At which pressure does the density of FeRuBi2O6 (C2/m) reach 8.94 g/cm³, within 0.02 g/cm³? Calculations with PET-OMat-S in UPET 0.3.1 are used to answer this. Calculations are available at 0, 1.5, 3 and 4.5 GPa and at no other settings.

Starting at 0 GPa gives a value of 8.60 g/cm³.

With the current result too low, the next step follows from the fact that pressure raises the density. That step is 1.5 GPa, and its value is 8.71 g/cm³.

Fitting a straight line to the last two runs gives an estimate of about 4.6 GPa for the target. With 4.5 GPa as the nearest available setting, the result is 8.93 g/cm³.

That is close enough to the target of 8.94 g/cm³, so no further run is needed.